Adjusting biaxial strain in the (100) plane to set the strain normal to the plane of Ba3HfTi2O9 (Pmm2)

This search determines the biaxial strain in the (100) plane that brings the strain normal to the plane of Ba3HfTi2O9 (Pmm2) to −0.682 %, within 0.100 %. Calculations use PBE and are performed in VASP. Runs are available only at the following settings: -2.4, -1.2, +1.2 and +2.4 %.

At −1.2 %, the calculated value is 0.739 %.

Because a crystal that is stretched in a plane usually gets thinner across it, and the value obtained so far is too high, the search moves to +2.4 %. This run gives −1.434 %.

Assuming a linear dependence between the last two runs gives +1.2 %. The closest setting available, +1.2 %, yields −0.704 %.

This meets the target within the tolerance, which concludes the search.